### Screening crystals of space group P3m1 for a chosen band gap

Which of 11 crystals of space group P3m1 has a band gap of 3.42 eV, within 0.10 eV? I calculated the band gap with r2SCAN in VASP, one candidate at a time.

I start from the formation energies obtained in earlier calculations, which the table below gives for each candidate.

```
candidate     formation energy (eV/atom)
ZnHg2PbTe2S2                     -0.3001
Hg6TeSe3S2                       -0.1954
VBC2                              0.3504
Mg3SeS2                          -1.5837
Mg4TiSiO8                        -3.0732
AlCuNF                           -1.5091
Al2GaB3As6                       -0.0928
NiTeSe                           -0.2735
KYMgH6                           -0.3406
Al4SbAs3                         -0.4970
Mg2HgTe2S                        -0.8449
```

I relied on a trend seen in earlier results for crystals of space group P3m1: where the formation energy is higher, the band gap mostly falls.

I started with ZnHg2PbTe2S2, which gives 0.23 eV. Too low, so I looked for a lower formation energy and took Mg3SeS2 (-1.5837 eV/atom). The result is 3.43 eV. This crystal is the one I was looking for.